Question: at which biaxial strain in the (0001) plane does the volume per atom of Nb3SnPb2O9 (P-3m1) reach 13.13 Å³, within 0.01 Å³? We answer this with PBEsol calculations in the unnamed plane-wave code. The list of possible settings is fixed: -1.6, -0.8, 0, +0.8 and +1.6 %. Runs at other settings are not possible.

At +0.8 %, the first calculation gives 13.16 Å³. The search stands at a value that is too high. It is known that stretching a crystal usually gives it more volume. Following that, the next setting is -0.8 %. It gives 13.11 Å³. A straight line through the last two points hits the target near -0.16 %. Running at 0 %, the closest setting, gives 13.13 Å³. The result falls within the tolerance. The search is done, with three runs in total.